At what strain along [001] under uniaxial stress does the mean nearest-neighbour distance of GaInN2 (Cm) reach 1.995 Å, within 0.001 Å? Calculations with PBEsol in VASP answer this. No setting other than -4.5, -3, -1.5 and 0 % is open for a run.

Starting at 0 % gives a value of 1.999 Å. The value so far is too high. It is known that stretching a crystal usually moves its atoms apart. The next setting is therefore -3 %. It gives 1.991 Å.

The next setting comes from a straight line through the last two runs, which gives about -1.5 %. The nearest available choice is -1.5 %. The run there gives 1.995 Å. The result meets the target within the tolerance. No further runs are needed.

Runs, in the order performed:

| strain (%) | mean nearest-neighbour distance (Å) |
|---|---|
| 0 | 1.999 |
| -3 | 1.991 |
| -1.5 | 1.995 |